### Selecting one of the hafnium-doped crystals that contain ruthenium by its change in volume per atom

A change in volume per atom of 0.470 %, within 0.050 %, is sought among 8 hafnium-doped crystals that contain ruthenium. Candidates are calculated one after another with r2SCAN in the unnamed plane-wave code. The following table shows the distance to the site's neighbours for each candidate, taken from earlier calculations.

```json
[
  {"candidate": "ZrRuAs", "crystal structure": "P-62m", "defect": "Hf-doped, cell of 27 atoms", "mean distance to neighbours (Å)": 3.052},
  {"candidate": "YRu2Si2", "crystal structure": "I4/mmm", "defect": "Hf-doped, cell of 25 atoms", "mean distance to neighbours (Å)": 3.183},
  {"candidate": "TiAlRu2", "crystal structure": "Heusler", "defect": "Hf-doped, cell of 32 atoms", "mean distance to neighbours (Å)": 2.673},
  {"candidate": "Ta2RuW", "crystal structure": "P4/mmm", "defect": "Hf-doped, cell of 32 atoms", "mean distance to neighbours (Å)": 2.796},
  {"candidate": "Ta3Ru5B2", "crystal structure": "P4/mbm", "defect": "Hf-doped, cell of 40 atoms", "mean distance to neighbours (Å)": 2.653},
  {"candidate": "Ru", "crystal structure": "hcp", "defect": "Hf-doped, cell of 36 atoms", "mean distance to neighbours (Å)": 2.737},
  {"candidate": "NbRu3", "crystal structure": "Cu3Au type", "defect": "Hf-doped, cell of 32 atoms", "mean distance to neighbours (Å)": 2.781},
  {"candidate": "TiNbAl2Ru4", "crystal structure": "R-3m", "defect": "Hf-doped, cell of 32 atoms", "mean distance to neighbours (Å)": 2.682}
]
```

Among hafnium-doped crystals that contain ruthenium, a larger distance to the site's neighbours mostly goes with a smaller change in volume per atom, according to earlier results. The search made use of this. The first candidate is Hf-doped YRu2Si2. Its change in volume per atom is −1.718 %. This falls short of the target. Hf-doped Ru is chosen next, since its distance to the site's neighbours of 2.737 Å is smaller. The result is 1.322 %. This is too high. A crystal with a larger distance to the site's neighbours is next. This is Hf-doped Ta2RuW, with a distance to the site's neighbours of 2.796 Å. It gives 0.429 %. This crystal is the one sought. The search needed three runs in total.